At what biaxial strain in its plane does the band gap of CdCl2 (single layer) reach 4.693 eV, within 0.005 eV? To be settled by r2SCAN calculations in GPAW 26.7.0. Possible settings for the runs: -1, 0, +1 and +2 % only.

The first calculation, at 0 %, comes out at 4.668 eV.

Since the value is too low and one run cannot show the trend, a run at -1 % follows. It gives 4.693 eV. This is close enough to 4.693 eV, so the search ends here, after two runs.